Search among crystals that contain selenium for a chosen maximum zone-centre phonon frequency without LO shift

Among 15 crystals that contain selenium, which has a maximum zone-centre phonon frequency without LO shift of 221.15 cm⁻¹, within 8.00 cm⁻¹? To find out, we calculated the maximum zone-centre phonon frequency without LO shift of one candidate at a time with SevenNet-l3i5 in SevenNet. Earlier calculations give the mean nearest-neighbour distance of every candidate. These values are collected in the table below.

```
candidate           structure  mean nearest-neighbour distance (Å)
ThCdSe3                  Cmcm                                 2.85
ZrCdCu2Se4              I-42m                                 2.51
GaInSe2                  I222                                 2.70
Pb4SeS3                  C2/m                                 3.01
CdHgTeSe                 Pmm2                                 2.76
Sn8Te3Se3S2              Pmm2                                 2.88
Mg3Ag2P2Se             P4/mmm                                 2.69
YAgSe2                   P3m1                                 2.74
Mg4TeSeS2                P3m1                                 2.53
Hg5TeSe2S2               Imm2                                 2.66
Pt3Te4Se2                  Cm                                 2.62
LaFeSe3      cubic perovskite                                 2.60
KGdSeO                    R3m                                 2.70
ThBiSe                 P4/nmm                                 3.04
SnPbSeO2               P4/mmm                                 2.39
```

Among crystals that contain selenium, a larger mean nearest-neighbour distance mostly goes with a lower maximum zone-centre phonon frequency without LO shift, according to earlier results. This guides which candidate to try next.

For the first candidate, SnPbSeO2, the calculation yields a maximum zone-centre phonon frequency without LO shift of 495.65 cm⁻¹. The value lies above the target. A crystal with a larger mean nearest-neighbour distance is therefore next: Sn8Te3Se3S2, whose mean nearest-neighbour distance is 2.88 Å. It gives 215.70 cm⁻¹. This crystal is the one we were looking for, and the search ends here.